# Selecting one of the crystals that contain titanium by its density of states near the Fermi level

Which of 12 crystals that contain titanium reaches a density of states near the Fermi level of 1.03 states/eV per atom, within 0.03 states/eV per atom? To answer this, I computed the density of states near the Fermi level of one candidate at a time with PBE in GPAW 26.7.0. Table 1 lists the volume per atom of each candidate, taken from earlier calculations.

```
candidate          volume per atom (Å³)
TiNbN2 (P3m1)                    12.681
TiNb2C3 (P-3m1)                  10.895
CeTi2Sn2Sb (P4mm)                25.725
TiNbAlC (P-6m2)                  14.244
Ti2PN (P4/mmm)                   12.730
TiTaSi (P3_212)                  16.055
TiPtSiGe (Pmc2_1)                16.305
TiTaNb2C4 (P2/m)                 10.985
Ti6GaSb (P-6m2)                  17.122
TiTaC2 (R-3m)                    10.738
TiTaC2 (R3m)                     13.693
Ti3AlB (Pm-3m)                   15.553
```

Earlier results for crystals that contain titanium show that those with a larger volume per atom mostly have a higher density of states near the Fermi level. I used this trend to guide the choice of candidates. I began with TiTaC2 (R-3m) and found a density of states near the Fermi level of 0.30 states/eV per atom. Since the result is below the target, the next candidate was TiTaSi, with a larger volume per atom of 16.055 Å³. This gave 0.87 states/eV per atom. A straight line through the last two results puts the target at a volume per atom of about 17.547 Å³. Of the remaining candidates, Ti6GaSb comes closest, at 17.122 Å³, and it gave 1.03 states/eV per atom. This crystal is therefore the one I was looking for.